Goal: find the share of Sc replaced by In at which the formation energy of Sc5AlN6 (P2/m) is −2.0894 eV/atom, give or take 0.1000 eV/atom. The calculations are done with r2SCAN in VASP 6.6.1. Runs can only be done at the following settings: 0, 40, 60, 80 and 100 %.

At 60 %, the first calculation gives −0.8404 eV/atom.

That is too high, and from one run we cannot tell which way to go, so the second run is at 80 %. It gives −0.4789 eV/atom.

The last step went the wrong way, so the next run is on the other side, at 40 %. It gives −1.2346 eV/atom.

We are closer but not yet there, so the next run goes further, to 0 %. It gives −2.0290 eV/atom.

This falls inside the tolerance, so the search is finished.